Matching a wanted band gap within crystals that contain gallium

Which of 9 crystals that contain gallium has a band gap of 0.88 eV, within 0.08 eV? Candidates are calculated one at a time, using BLYP in Quantum ESPRESSO. The structures were relaxed beforehand with PBEsol.

Each candidate's mean atomic mass is listed below. No calculation is needed for it.

```
candidate  structure  mean atomic mass (u)
MgGa2GeN4        I-4                  36.6
Al2Ga3P5          Cm                  41.8
Ga2SbAs        P-4m2                  84.0
GaInSbAs        Pmm2                  95.3
Sr2GaSbO6     P4/mbm                  46.3
ScAlGa2O6         P1                  30.7
ScGaN2          R-3m                  35.7
GaInBiAs        Pmm2                 117.1
Ga2SbP           R3m                  73.0
```

For crystals that contain gallium, mean atomic mass and band gap tend to move in opposite directions. Earlier results show a higher mean atomic mass mostly paired with a smaller band gap. This steers the choice. Candidate one is GaInBiAs. Result: 0.00 eV. The result is too low. Next is GaInSbAs, with a lower mean atomic mass (95.3 u). It gives 0.00 eV. Too low. Ga2SbP, with a lower mean atomic mass of 73.0 u, comes next. It yields 0.00 eV. The result falls short of the target. So the search moves to a lower mean atomic mass, picking Sr2GaSbO6 (46.3 u). The result is 0.87 eV. This is the crystal that was looked for. The search took four runs.